Target: a change in volume per atom of 0.86 %, within 0.09 %, among 13 point defects in crystals that contain chromium. Candidates are computed in turn with r2SCAN+rVV10 in the unnamed code. The table lists the distance to the site's neighbours of each candidate, as known from earlier calculations.

```json
[
  {"candidate": "TiCr2", "crystal structure": "cubic Laves", "defect": "Mn-doped, cell of 24 atoms", "mean distance to neighbours (Å)": 2.39},
  {"candidate": "MgCrF6", "crystal structure": "R-3", "defect": "Fe-doped, cell of 32 atoms", "mean distance to neighbours (Å)": 1.85},
  {"candidate": "CrCuS2", "crystal structure": "R3m", "defect": "Ni-doped, cell of 28 atoms", "mean distance to neighbours (Å)": 2.46},
  {"candidate": "CrO3", "crystal structure": "Ama2", "defect": "16.7% N", "mean distance to neighbours (Å)": 1.62},
  {"candidate": "Cr2WP3", "crystal structure": "P-6m2", "defect": "Nb-doped, cell of 24 atoms", "mean distance to neighbours (Å)": 2.43},
  {"candidate": "MgMnCr4Se8", "crystal structure": "F-43m", "defect": "Ti-doped, cell of 28 atoms", "mean distance to neighbours (Å)": 2.60},
  {"candidate": "Cr23C6", "crystal structure": "Fm-3m", "defect": "Mn-doped, cell of 29 atoms", "mean distance to neighbours (Å)": 2.05},
  {"candidate": "CrRh3", "crystal structure": "Cu3Au type", "defect": "Mo-doped, cell of 32 atoms", "mean distance to neighbours (Å)": 2.68},
  {"candidate": "Cr3Ge", "crystal structure": "Pm-3n", "defect": "8.33% V", "mean distance to neighbours (Å)": 2.65},
  {"candidate": "NaCrSe2", "crystal structure": "R-3m", "defect": "25% Mg", "mean distance to neighbours (Å)": 2.66},
  {"candidate": "CrF2", "crystal structure": "P2_1/c", "defect": "12.5% O, −1.2% biaxial strain in the (100) plane", "mean distance to neighbours (Å)": 1.90},
  {"candidate": "CrIn2TeO8", "crystal structure": "Cmmm", "defect": "N-doped, cell of 24 atoms", "mean distance to neighbours (Å)": 1.63},
  {"candidate": "Cr3Si", "crystal structure": "Pm-3n", "defect": "As-doped, cell of 32 atoms", "mean distance to neighbours (Å)": 2.52}
]
```

Earlier results for point defects in crystals that contain chromium show that a larger distance to the site's neighbours mostly goes with a larger change in volume per atom, which guides the choice.

Starting with Fe-doped MgCrF6, the calculated change in volume per atom is −0.20 %.

Since the result falls short of the target, the next candidate is chosen with a larger distance to the site's neighbours. This is Mn-doped Cr23C6, with a distance to the site's neighbours of 2.05 Å, and its calculation yields −0.35 %.

Mn-doped Cr23C6 breaks the rule of thumb and moves away from the target. Since distance to the site's neighbours is not all that counts, the search goes on. To go up, the next choice is Mn-doped TiCr2, whose distance to the site's neighbours of 2.39 Å is larger. It gives −0.41 %.

The result for Mn-doped TiCr2 moved away from the target, against the rule of thumb, so distance to the site's neighbours is not all that counts. The search goes on. To go up, the next choice is Cr3Ge with 8.33% V, whose distance to the site's neighbours of 2.65 Å is larger. It gives 0.88 %.

With this result the search has found its crystal, after four runs.